This section determines the share of In replaced by Al that brings the mean nearest-neighbour distance of In6As5P (Pm) to 2.5073 Å within 0.0200 Å. The calculations use PBEsol in VASP. The setting must come from the list 0, 16.7, 66.7, 83.3 and 100 %, as these are the only values at which a run is possible.

We start the search at 100 %, which gives 2.4291 Å.
With the first run at the outermost setting and its value too low, all remaining settings lie on a single side. The calculation therefore continues with 83.3 %, which yields 2.4440 Å.
Drawing a straight line through the last two results, we expect the target at about 12 %. The nearest setting we can use is 16.7 %, which yields 2.5604 Å.
A straight line through the two latest runs meets the target near 47 %. The closest setting on offer is 66.7 %. It returns 2.4597 Å.
The search ends without a setting inside the tolerance. The results for 16.7 % and 66.7 %, which are adjacent, bracket the target 2.5073 Å. Of these, 66.7 % comes closest and gives 2.4597 Å. Interpolating linearly between them yields about 43 % for the target.